## Choice of uniaxial strain along x for a target pressure of ZnS (wurtzite)

Runs with PBE in the unnamed code determine at which uniaxial strain along x the pressure of ZnS (wurtzite) comes to −2.5 GPa, within 0.2 GPa. Results can be obtained for -0.94, +1.4, +2.68 and +4.01 %, but not for intermediate or other settings.

Starting at +2.68 %, the result is −1.7 GPa. The result so far is too high. The search continues on the side indicated by the fact that stretching a crystal lowers the pressure in it, with +4.01 % giving −2.5 GPa. The result is within tolerance, which ends the search after two runs.